### A search of crystals that contain zirconium by mean nearest-neighbour distance

There are 15 crystals that contain zirconium to choose from. The target is a mean nearest-neighbour distance of 2.87 Å, with a tolerance of 0.02 Å. The candidates are calculated one after another with PBE+D3(BJ) in VASP.

Each candidate has a known mean atomic mass. These values are given below.

| candidate | structure | mean atomic mass (u) |
|---|---|---|
| ZrPtP2I2 | Pm | 100.3 |
| ZrTiCl8 | P-1 | 42.3 |
| ZrCl | R-3m | 63.3 |
| ZrPdWS6 | Cm | 63.8 |
| ZrTiSeS3 | P3m1 | 52.4 |
| ZrBrN | Pmmn | 61.7 |
| ZrHfVTe6 | P3m1 | 120.7 |
| ZrPtSe2S2 | P3m1 | 84.7 |
| Zr2TiSe3S3 | R3 | 62.6 |
| Zr2HfSnTe8 | P2/m | 125.0 |
| ZrPtSn2Se8 | P2/m | 96.3 |
| ZrIN | Pmmn | 77.4 |
| ZrTi3Te2Se6 | Pm | 80.3 |
| ZrNb4TeSe9 | P3m1 | 86.7 |
| ZrGeTe | P4/nmm | 97.2 |

We use a trend to guide the search. For crystals that contain zirconium, earlier results link a higher mean atomic mass to a larger mean nearest-neighbour distance in most cases.

I started with ZrTi3Te2Se6. The calculation gives 2.59 Å.

The value lies below the target. A crystal with a higher mean atomic mass is therefore next. This is ZrHfVTe6, at 120.7 u. The result is 2.82 Å.

This is too low. The next choice is Zr2HfSnTe8, which has a higher mean atomic mass of 125.0 u. Its result is 2.88 Å.

The target of 2.87 Å is met within the tolerance. The search over crystals took three runs.